Target: a maximum zone-centre phonon frequency without LO shift of 293.5 cm⁻¹, within 40.0 cm⁻¹. Candidates: 14 crystals of space group R-3m. I calculate them one by one with LDA, in CP2K.

Each candidate with its known mean atomic mass:

| candidate | mean atomic mass (u) |
|---|---|
| Sb2Te3 | 125 |
| Pb2TeSe | 155 |
| Sc2Se3 | 65 |
| As | 75 |
| In2SbP | 96 |
| GaIn3H12 | 27 |
| HgPbI4 | 153 |
| Sc2Te2Se | 85 |
| Ca3ZnO4 | 31 |
| Bi2Te2S | 141 |
| Ga2GeTe4 | 103 |
| B6P | 14 |
| CdPbI4 | 138 |
| Si3Ge | 39 |

For crystals of space group R-3m, I know from earlier results that the maximum zone-centre phonon frequency without LO shift is mostly lower when the mean atomic mass is higher. I pick candidates accordingly.

The first calculation, for CdPbI4, gives 143.6 cm⁻¹. Too low a result was obtained, and the next candidate, Sb2Te3, was picked for its lower mean atomic mass of 125 u. Its result is 166.7 cm⁻¹. A linear estimate gives a mean atomic mass of about 54 u. Among the remaining candidates, Sc2Se3 is closest with 65 u. It gives 299.0 cm⁻¹. That matches 293.5 cm⁻¹, so the search ends here.